Which of 14 crystals that contain silicon has a density of 10.880 g/cm³, to within 0.300 g/cm³? The density is obtained candidate by candidate from PET-OMat-S calculations in UPET.

The candidates and their previously known mean atomic mass are as follows.

```
candidate              mean atomic mass (u)
CaSi2 (CdI2 type)                        32
SnSiO4 (P2)                              35
VSi2BiO8 (I-4m2)                         37
W2SiGeO8 (Cmm2)                          50
Si5Sn (P-3m1)                            43
Ni3Cu3Si2 (Pmm2)                         53
Co2Ag2SiGe3 (Pm)                         72
Ti4Si7Ge (C2)                            38
Si2BiSbO8 (I-4m2)                        43
Co2Pd3Si10 (Immm)                        48
Si5GeSn2 (Pm)                            56
Ti2NiSi6 (I4/mmm)                        36
NbWSiC (Pmm2)                            79
NiIrSi (half-Heusler)                    93
```

For crystals that contain silicon, previous results show a higher density in most cases where the mean atomic mass is higher. This relation directs the search.

1. The search begins with CaSi2, whose density comes out as 2.487 g/cm³.
2. As the result falls short of the target, the next candidate has a higher mean atomic mass. This is NiIrSi, at 93 u, which gives 10.792 g/cm³.

The result matches the target of 10.880 g/cm³ within the tolerance, so this is the crystal that was looked for.